This section records a search among 12 crystals that contain vanadium for one with an elastic constant C33 of 380.5 GPa, with a tolerance of 20.0 GPa. Candidates are calculated one after another with PET-OMat-S using UPET. Values of the volume per atom for all candidates, obtained in earlier calculations, are collected in the table below.

```
candidate   structure  volume per atom (Å³)
TaVGe2           R-3m                  17.0
VCo6Si3Ge3       P6mm                  12.3
VAl3O6             R3                   9.3
LuVHg            I4mm                  21.4
VGaSiC           P3m1                  15.1
Ta2Nb2VN5       P-6m2                  10.6
VCrCd2Pt2         R3m                  19.1
Ta4V6SiSn       P-3m1                  15.5
VCrMo4N6         P3m1                   9.6
V4MoAs4C         P3m1                  14.1
Ta2VC3         I4/mmm                  10.6
Ti2VCN2          I4mm                   9.5
```

The choice is guided by earlier results for crystals that contain vanadium: within that group, those with a larger volume per atom mostly show a lower elastic constant C33. For Ta2VC3, the first candidate, the elastic constant C33 comes out at 554.4 GPa. Since the result exceeds the target, V4MoAs4C is chosen next for its larger volume per atom of 14.1 Å³. Its value is 360.7 GPa. The crystal sought has therefore been found, after two runs.